**Adjusting the strain along [001] under uniaxial stress to set the volume per atom of Sn (diamond)**

Calculations with PET-OMAD-S in UPET 0.3.1 were made to find at which strain along [001] under uniaxial stress the volume per atom of Sn (diamond) would come to 34.87 Å³, with a tolerance of 0.02 Å³. Calculations could be performed at -1.6, -0.8, 0, +0.8 and +1.6 %, and at these settings alone.

The first run, at 0 %, gave 34.80 Å³. The current result was too low. As stretching a crystal usually gives it more volume, the setting was moved to +0.8 %, where the value came out at 34.87 Å³. Since the value was within the tolerance, the search concluded, having required two runs in all.